Volume per atom across crystals of space group F-43m that contain hydrogen: searching for a target value

We have 13 crystals of space group F-43m that contain hydrogen and want the one whose volume per atom is 22.1 Å³, give or take 0.7 Å³. Each candidate is calculated separately with PBE in VASP.

The mean atomic mass of each candidate, known in advance, is listed here.

```
candidate  mean atomic mass (u)
HfH5                      30.59
TaH5                      31.00
SnH2                      40.24
Hf2H                     119.33
RbLiAlH4                  17.63
ReBiH4                    66.54
HfH8                      20.73
Ti4HBr                    45.40
Hg2H                     134.06
Rh8H                      91.59
TlSnH3                    65.22
ZrH5                      16.04
LiScBH4                    9.53
```

Looking at earlier results for crystals of space group F-43m that contain hydrogen, the ones with a higher mean atomic mass mostly show a larger volume per atom, so the mean atomic mass serves as a guide in the choice. Starting with SnH2, the result is 11.8 Å³. Too low. A higher mean atomic mass should help, so Rh8H is next, with a mean atomic mass of 91.59 u, and it gives 12.9 Å³. We are below the target, so I chose Hg2H, which has a higher mean atomic mass (134.06 u). The calculation gives 32.3 Å³. A linear estimate from the last two results suggests a mean atomic mass of about 111.73 u. Among those left, Hf2H is closest with 119.33 u. Its result is 22.3 Å³. So this crystal is the one, found after four runs.